Among 10 crystals that contain zinc, one with a volume per atom of 13.932 Å³ (tolerance 0.400 Å³) is sought. Each candidate is calculated separately, SevenNet-0 in SevenNet. Candidates with their known mean atomic mass:

| candidate | structure | mean atomic mass (u) |
|---|---|---|
| Zn4SO3 | P-43m | 43 |
| CaZn2SbN | Pmmm | 61 |
| Zn2InAgSe4 | I-42m | 84 |
| MgZn4O5 | R3m | 37 |
| ZnGeO3 | R3c | 37 |
| MnZnSb2O7 | C2 | 43 |
| MgZn2CdO4 | R3m | 41 |
| ZnCd2Se3 | I4/mmm | 88 |
| ZnHgF4 | I4_1/amd | 57 |
| CaZnO2 | I4_1/amd | 34 |

The choice of candidates follows a trend seen earlier for crystals that contain zinc. Those with a higher mean atomic mass mostly have a larger volume per atom. Run 1, Zn2InAgSe4: 26.279 Å³. Above target. Next is MgZn4O5, with a lower mean atomic mass of 37 u: 12.389 Å³. Below target. Next is Zn4SO3, with a higher mean atomic mass of 43 u: 14.115 Å³. This crystal meets the target within the tolerance. The search stops here.